Searching among crystals that contain hydrogen for a wanted band gap

Out of 8 crystals that contain hydrogen, we look for a crystal whose band gap comes to 5.4 eV, allowing 0.1 eV. Its band gap is computed candidate by candidate with PBE0 in the unnamed code.

Before the search begins, it helps to recall the volume per atom of each candidate, which earlier calculations have already provided. These values are given in the following table.

```
candidate    structure  volume per atom (Å³)
H4NF            P6_3mc                10.143
CsH          rock salt                32.401
LiHS              Ama2                15.704
NaH        zinc blende                17.514
MgH2            rutile                10.068
NaH           P6_3/mmc                16.338
BaHCl           P4/nmm                23.323
RbH          rock salt                27.503
```

For crystals that contain hydrogen, earlier results suggest that the volume per atom and the band gap tend to move in opposite directions: a larger volume per atom mostly comes with a smaller band gap. This guides the choice of candidates.

1. Our first calculation is for BaHCl, and it returns a band gap of 5.1 eV.
2. Because the last value is too low, the next candidate should have a smaller volume per atom. NaH (zinc blende), at 17.514 Å³, is chosen and yields 5.3 eV.

Because this result meets the target of 5.4 eV within the tolerance, this crystal is the one the search was after.